We search for the pressure at which the mean nearest-neighbour distance of VCoSe4 (Cmmm) reaches 2.34 Å within 0.01 Å, using PET-MAD-S 1.6 calculations in UPET. The available settings are limited to 0, 2.5, 5, 7.5 and 10 GPa.

A first run at 0 GPa gives a value of 2.38 Å. The current value is too high. Since pressure usually brings the atoms closer together, the next run uses 5 GPa and gives 2.34 Å. The result meets the target of 2.34 Å within the tolerance, so the search stops after two runs.